This section searches 10 crystals of space group R3 for one whose minimum direct gap equals 1.976 eV, allowing a deviation of 0.090 eV. Each candidate is calculated separately in VASP with mBJ. The calculations were performed on crystal structures that had first been relaxed with PBE.

The mean atomic mass of each candidate is already known and is listed in the following table.

| candidate | mean atomic mass (u) |
|---|---|
| Li2NbBiO6 | 41.2 |
| Li2NbAsO6 | 27.8 |
| Li2NbSbO6 | 32.5 |
| HfTiCd2O6 | 54.7 |
| Ga3InO6 | 42.0 |
| LuAl2GaO6 | 39.5 |
| Li2NbPO6 | 23.4 |
| Ag6MoSiO8 | 56.2 |
| Li2HfWS6 | 56.9 |
| HfTiMn2O6 | 43.2 |

As earlier results for crystals of space group R3 show, those with a higher mean atomic mass mostly have a smaller minimum direct gap, and this relationship informs the order in which candidates are examined.

Starting with Li2NbPO6, the calculated minimum direct gap is 4.290 eV.

To lower the result, a candidate with a higher mean atomic mass is selected, namely HfTiMn2O6 (43.2 u). It yields 2.411 eV.

The result is above the target, which points to a crystal with a higher mean atomic mass. For HfTiCd2O6, with a mean atomic mass of 54.7 u, the value obtained is 3.649 eV.

With HfTiCd2O6, the result diverged from the target in spite of the rule of thumb, which suggests that more than the mean atomic mass is involved. To lower the result, a candidate with a higher mean atomic mass is selected, namely Li2HfWS6 (56.9 u). It yields 1.098 eV.

Linear estimation from the two latest results indicates a mean atomic mass of about 56.1 u. Of those remaining, Ag6MoSiO8 (56.2 u) is the nearest, and it gives 1.942 eV.

For Ag6MoSiO8, the result of 1.942 eV meets the target of 1.976 eV, so the search concludes after five runs.